## Search among crystals of space group C2 for a chosen longitudinal speed of sound

Which of 13 crystals of space group C2 has a longitudinal speed of sound of 4.99 km/s, within 0.10 km/s? The longitudinal speed of sound is calculated for one candidate at a time with PET-OMat-S+D3(BJ) in UPET 0.3.1. Below is the mean nearest-neighbour distance for every candidate. These values were calculated earlier.

| candidate | mean nearest-neighbour distance (Å) |
|---|---|
| Mg2Cd2HgTe5 | 2.79 |
| ZnIn4CdSe8 | 2.57 |
| TiWO5 | 1.88 |
| Al3GaCd2Se8 | 2.44 |
| WSnO5 | 1.93 |
| Cd2Ge2AsP3 | 2.40 |
| Sc3Ga2InN6 | 2.16 |
| AlGa3Cd2Se8 | 2.46 |
| TaNbSb2 | 2.77 |
| Zn6TeS5 | 2.35 |
| In5Sb2As3 | 2.69 |
| Al3GaIn2Sb6 | 2.69 |
| Hf3Si3P8 | 2.34 |

The choice is guided by earlier results for crystals of space group C2. In these, a larger mean nearest-neighbour distance mostly comes with a lower longitudinal speed of sound. Starting with Mg2Cd2HgTe5 gives 3.10 km/s. Below the target. The search turns to Zn6TeS5, whose mean nearest-neighbour distance is 2.35 Å, a smaller value. Its result is 4.95 km/s. That is close enough to 4.99 km/s. This crystal is the one looked for.